My question here is simple: what share of B replaced by C brings the distance to the site's neighbours of OsB2 (Pmmn) to 1.8159 Å, give or take 0.0030 Å? To find out, I ran PET-MAD-S 1.6 calculations in UPET. Only the following settings could be computed: 0, 6.25, 12.5 and 25 %.

My first run, at 25 %, gives 1.6240 Å. Because I had started at an extreme setting and fallen short, there was only one direction left to go. I moved to 6.25 % and obtained 1.8239 Å. The target falls somewhere between 6.25 % and 25 %. At 12.5 %, between the two, I get 1.8155 Å. This falls within the tolerance, and I stopped there.

The following table collects each of the runs mentioned so far, from first to last.

```
share replaced (%)	mean distance to neighbours (Å)
25	1.6240
6.25	1.8239
12.5	1.8155
```